## The ionisation energy of ZrHfSnS6 (single layer) as a function of biaxial strain in its plane

The target is an ionisation energy of 7.03 eV for ZrHfSnS6 (single layer), within 0.01 eV. We calculate with PBE in CP2K to locate the biaxial strain in its plane that gives it. Runs are available at -1.2, 0, +1.2 and +2.4 % and at no other setting.

The search begins at +1.2 %, which gives 6.95 eV. The result is too low. One point does not fix the direction, so we test 0 %, which yields 6.85 eV. From the last two runs, a linear estimate puts the target at about +2.2 %. The run at +2.4 %, the nearest available setting, returns 7.03 eV. With this the search reaches 7.03 eV within the tolerance and stops.